Screening crystals that contain strontium for a target shear modulus

The task is to find, among 14 crystals that contain strontium, a crystal whose shear modulus is 36.8 GPa, with a tolerance of 3.0 GPa. Each candidate is calculated in turn using MACE-MPA-0 in MACE.

For each candidate, the formation energy is already known from previous calculations. These values are collected below.

```
candidate	structure	formation energy (eV/atom)
SrMgS2	P4/mmm	-1.6042
Sr2HfSnO6	P4/m	-2.9574
BaSrBi4O12	P2/m	-1.5280
SrCd2As2	P-3m1	-0.6369
Ba4SrO5	I4/m	-2.6321
Sr2Mg3As2O2	I4/mmm	-1.7284
BaSrAl7Ga	Cm	-0.2725
Sr4ScNbSe8	C2/m	-1.5310
Sr2HfTiO6	Amm2	-3.4025
Sr2CuTeO6	Fm-3m	-1.9371
Sr2NbRuO6	P4/mbm	-2.4981
Sr2TiBiO6	P4/mmm	-2.5199
NaSrTa2O6	Cmmm	-2.9406
SrNbAl2O6	P4/mmm	-2.6551
```

For crystals that contain strontium, previous results indicate that the shear modulus is mostly lower where the formation energy is higher. The search makes use of this when choosing the next crystal. The first candidate is Sr2Mg3As2O2, whose shear modulus comes out as 47.9 GPa. Since the value exceeds the target, the next candidate should have a higher formation energy. This is Sr4ScNbSe8, at -1.5310 eV/atom, which yields 18.3 GPa. From the last two results, a straight line suggests a formation energy of about -1.6544 eV/atom. The remaining candidate closest to this is SrMgS2 (-1.6042 eV/atom), giving 36.1 GPa. This crystal meets the requirement, and the search is complete.